**Screening crystals of three elements by band gap**

We look among 10 crystals of three elements for one whose band gap is 3.99 eV, to within 0.20 eV. Each candidate is calculated separately with LDA in VASP 6.6.1.

Each candidate with its mean atomic mass, which we already have:

```
candidate          mean atomic mass (u)
TiTaC2 (R3m)                      63.21
ZrWC2 (R-3m)                      74.77
NaAgO (P4/nmm)                    48.95
ZnSnO3 (R3c)                      46.42
Tl2PdSi2 (P-3m1)                 114.27
LiAlO2 (P6_3/mmc)                 16.48
ScAlO3 (R-3)                      23.99
Ga4AsP3 (Amm2)                    55.84
Li3ClO (Pm-3m)                    14.45
Al3B5As8 (Cm)                     45.90
```

Earlier results for crystals of three elements show that those with a higher mean atomic mass mostly have a smaller band gap. That guides the choice here.

First candidate: ZrWC2. Its band gap comes out at 0.00 eV. Too low. So next a crystal with a lower mean atomic mass: LiAlO2, whose mean atomic mass is 16.48 u. It gives 4.07 eV. LiAlO2: 4.07 eV, on target. In total, two runs.